This search looked for the pressure that brought the lattice parameter c of Na2SnPbO4 (P-6m2) to 9.1411 Å, with a tolerance of 0.0200 Å, using SevenNet-l3i5 in SevenNet. The set of settings at which runs could be made was restricted to 0, 2.5, 5 and 10 GPa.

At 0 GPa, the first run gave 9.3646 Å. The current value was too high, and pressure usually shortens the lattice parameters. Accordingly, 5 GPa was chosen as the next setting. Its run gave 9.1469 Å. This value was accepted as within the tolerance, which ended the search.